Finding the biaxial strain in the (010) plane at which HfWO5 (Pmn2_1) reaches the wanted band gap

This report tracks a search for the biaxial strain in the (010) plane that brings the band gap of HfWO5 (Pmn2_1) to 0.879 eV within 0.010 eV, using PBE in SIESTA. All calculations use structures relaxed with PBEsol. Calculations can be run at -1, -0.5, 0, +0.5 and +1 % and at no other settings.

We start at 0 % and obtain 0.782 eV. The value is too low. With one run the direction is unknown, so we try -1 %, which gives 0.881 eV. That lies within tolerance of the target of 0.879 eV. The search ends after two runs.